Problem: which of 11 crystals that contain gallium has a band gap of 1.66 eV, within 0.20 eV? I calculate the band gap with PBEsol0 in VASP, one candidate at a time. I did not relax the structures again, as this had been done beforehand with PBEsol.

For every candidate the mean atomic mass is known beforehand:

| candidate | mean atomic mass (u) |
|---|---|
| Ga3SbAsP (Imm2) | 72.8 |
| AlGaInP3 (Cm) | 50.7 |
| ScGa2InO6 (R3) | 39.5 |
| ScGaCu2O4 (P-3m1) | 38.2 |
| GaP (wurtzite) | 50.3 |
| Ga5Sb3AsP (R3m) | 82.0 |
| ScAlGa2O6 (R3) | 30.7 |
| GaInBi2O6 (P-6m2) | 69.8 |
| GaP (zinc blende) | 50.3 |
| AlGaO3 (R32) | 28.9 |
| GaInSb2 (P-4m2) | 107.0 |

Among crystals that contain gallium, a higher mean atomic mass has mostly gone with a smaller band gap in earlier results, and this guides my choice. First I calculate AlGaInP3: 2.75 eV. The value is too high, so the next candidate is GaInBi2O6, with a higher mean atomic mass of 69.8 u. It yields 2.97 eV. The result for GaInBi2O6 moved away from the target, against the rule of thumb. So the mean atomic mass is not all that counts, and I continue the search. To bring the value down I need a higher mean atomic mass, so I calculate Ga5Sb3AsP (82.0 u) and find 0.51 eV. A straight line through the last two results puts the target at a mean atomic mass of about 76.3 u. Of the crystals left, Ga3SbAsP comes nearest (72.8 u), and it gives 1.74 eV. With this I have found the crystal for the target of 1.66 eV after four runs.